This section looks for a minimum direct gap of 0.89 eV, within 0.10 eV, among 15 crystals of space group R3m. We compute the minimum direct gap of each candidate separately, with PBEsol in GPAW 26.7.0.

For each candidate, the formation energy is known from earlier work. The table collects these results.

```json
[
  {"candidate": "ZrHfPb2O6", "formation energy (eV/atom)": -2.5555},
  {"candidate": "PbTiO3", "formation energy (eV/atom)": -2.3585},
  {"candidate": "MgHgSe2", "formation energy (eV/atom)": -0.7125},
  {"candidate": "CuAsS2", "formation energy (eV/atom)": -0.0638},
  {"candidate": "Hf2NiPtGe2", "formation energy (eV/atom)": -0.8673},
  {"candidate": "CsLuBr2Cl2", "formation energy (eV/atom)": -2.0046},
  {"candidate": "HfSnPb2O6", "formation energy (eV/atom)": -2.0277},
  {"candidate": "CuAsSe2", "formation energy (eV/atom)": 0.0075},
  {"candidate": "YAgTeS", "formation energy (eV/atom)": -1.0692},
  {"candidate": "ZnSiCS", "formation energy (eV/atom)": -0.1896},
  {"candidate": "TaCu3Te3Se", "formation energy (eV/atom)": -0.2902},
  {"candidate": "Cd5Te4Se", "formation energy (eV/atom)": -0.4074},
  {"candidate": "CdHgS2", "formation energy (eV/atom)": -0.4300},
  {"candidate": "VCoNiSi3", "formation energy (eV/atom)": -0.4999},
  {"candidate": "AuSbSeS", "formation energy (eV/atom)": -0.0430}
]
```

Earlier results for crystals of space group R3m show that those with a higher formation energy mostly have a smaller minimum direct gap. This guides the choice of candidate. For YAgTeS, the first candidate, the minimum direct gap is 1.56 eV. Too high. The next candidate should have a higher formation energy. VCoNiSi3, at -0.4999 eV/atom, gives 0.87 eV. This meets the target of 0.89 eV, so the search ends here.